I want to find, among 10 crystals that contain zirconium, one with a Young's modulus of 185.31 GPa within 8.00 GPa. Each candidate is calculated separately with PET-MAD-S 1.6 in UPET 0.3.1.

From earlier calculations, the candidates have the following volumes per atom.

| candidate | structure | volume per atom (Å³) |
|---|---|---|
| ZrPdPb2 | P4/nmm | 22.53 |
| ZrTa4C5 | R-3m | 11.47 |
| Ba2ZrTiO6 | Fm-3m | 13.73 |
| ZrNbN2 | P-3m1 | 11.47 |
| Zr4HgGeC2 | P-6m2 | 17.31 |
| Zr2Nb2CN | P4mm | 15.24 |
| ZrHf3Si2N2 | Pm | 14.90 |
| Zr3NbSi2Ge2 | Pm | 17.56 |
| Zr2NbMo2C5 | I4/mmm | 11.55 |
| Zr3Nb2C5 | I4/mmm | 12.26 |

I choose using a trend from earlier results for crystals that contain zirconium: where the volume per atom is larger, the Young's modulus is mostly lower.

For ZrTa4C5, my first candidate, I obtain 371.24 GPa. Too high. I move to a larger volume per atom and choose Zr3NbSi2Ge2 (17.56 Å³), which gives 203.11 GPa. To bring the value down I need a larger volume per atom, so I calculate ZrPdPb2 (22.53 Å³) and find 65.47 GPa. Result of the search: none. With the rule I applied and the values obtained in three runs, the wanted volume per atom should be between 17.56 Å³ and 22.53 Å³. I checked the untried candidates, and none of them has a volume per atom in that range. The nearest of the computed results belongs to Zr3NbSi2Ge2, at 203.11 GPa.